To find the biaxial strain in the (001) plane at which ZnO (P4_2/mnm) had a minimum direct gap of 0.933 eV, within 0.010 eV, a series of vdW-DF-cx calculations was run in SIESTA. The calculations were restricted to the settings 0, +1, +2 and +3 %, and no other values were accessible.

At 0 %, the first run gave 0.963 eV. Since the first run was at the limit of the range and gave too high a value, every remaining candidate lay on one side of it. The following run used +1 % and returned 0.911 eV. The target of 0.933 eV lay between the results for 0 % and +1 %, which were neighbouring settings, but neither result was within the tolerance. The closer of the two was +1 %, with 0.911 eV. A straight line between the two results reached the target at about +0.6 %.